# Finding the pressure that gives LiAlO2 (R-3m) a target volume per atom

For LiAlO2 (R-3m), the pressure is varied until the volume per atom reaches 7.87 Å³ within 0.01 Å³. All runs use PET-MAD-S 1.6 in UPET 0.3.1. Only the settings 0, 1.5, 3 and 4.5 GPa are supported for runs.

The search starts at 0 GPa, where the result is 7.95 Å³. 1.5 GPa is chosen next because the value is too high and pressure lowers the volume per atom. The calculation returns 7.87 Å³. This is within the tolerance of the target, and the search ends after two runs.